## Search over biaxial strain in its plane for a target minimum optical phonon frequency of RhO2 (single layer)

For RhO2 (single layer), I searched for the biaxial strain in its plane that brings the minimum optical phonon frequency to 424.24 cm⁻¹ ± 2.00 cm⁻¹. All runs used PBE in CP2K 2026.2. The available settings are limited to -2, -1, 0, +1 and +2 %, and I have no runs at any other value.

I started at -1 % and obtained 456.41 cm⁻¹. The value is above the target. To find the direction, I tried +1 %, which gave 433.91 cm⁻¹. From a straight line through the last two runs I expected the target near +1.9 %. The run at +2 %, the nearest setting, gave 425.14 cm⁻¹. With 425.14 cm⁻¹ at +2 %, the target of 424.24 cm⁻¹ is met after three runs.

The following table gives each run I performed, in the order in which it was done.

```
strain (%)  min. optical phonon at Γ (cm⁻¹)
-1                                   456.41
1                                    433.91
2                                    425.14
```